Matching a wanted density across crystals that contain niobium

Calculations with PET-MAD-S 1.6 in UPET, one candidate at a time, look for a density of 7.65 g/cm³ within 0.30 g/cm³ among 12 crystals that contain niobium. Already known mean atomic mass per candidate:

| candidate | structure | mean atomic mass (u) |
|---|---|---|
| ZrNb4N5 | Immm | 53.29 |
| Ta2Nb5VN8 | P3m1 | 61.84 |
| Nb3Ge | Pm-3n | 87.84 |
| NbSi4C5 | R3m | 26.53 |
| TaNb2CN2 | P3m1 | 67.80 |
| Nb4As3C | P3m1 | 76.05 |
| Sr2ZrNbO6 | P4/mmm | 45.54 |
| TaNb2VO10 | Pm | 41.26 |
| HfTaNbC3 | Imm2 | 81.40 |
| LuNbO4 | P-4m2 | 55.31 |
| Ta3NbO10 | Pmm2 | 56.84 |
| Ta4NbMoC6 | Cm | 82.06 |

Earlier results for crystals that contain niobium show that a higher mean atomic mass mostly goes with a higher density. This guides the choice of candidates. For Sr2ZrNbO6, the first candidate, density is 5.51 g/cm³. Since the target is undershot, the next candidate is Ta2Nb5VN8, whose mean atomic mass is higher at 61.84 u, and it returns 8.08 g/cm³. Linear estimate: mean atomic mass of about 59.11 u. Closest remaining candidate Ta3NbO10 (56.84 u) gives 7.60 g/cm³. Close enough to 7.65 g/cm³, so this is the crystal sought.